**Selecting among crystals of space group P6_3/mmc by density**

Which of 13 crystals of space group P6_3/mmc has a density of 2.361 g/cm³, within 0.200 g/cm³? The density is determined for one candidate at a time with the unnamed plane-wave code using PBE+D3(BJ). Each candidate's mean atomic mass, known from the outset, is collected in the table that follows.

| candidate | mean atomic mass (u) |
|---|---|
| MoSe2 | 85 |
| Si | 28 |
| GaSe | 74 |
| Ge | 73 |
| CrO2 | 28 |
| GaS | 51 |
| Re | 186 |
| MoS2 | 53 |
| Sr | 88 |
| Cr2AlC | 36 |
| Mg | 24 |
| BN | 12 |
| MoTe2 | 117 |

The choice of candidates was guided by earlier results for crystals of space group P6_3/mmc, in which a higher mean atomic mass is mostly accompanied by a higher density. Calculated first, Mg has a density of 1.854 g/cm³. As the result falls short of the target, the search turns to a crystal with a higher mean atomic mass, namely Si (28 u), and obtains 2.344 g/cm³. The crystal thus satisfies the requirement, and the search concluded after two runs.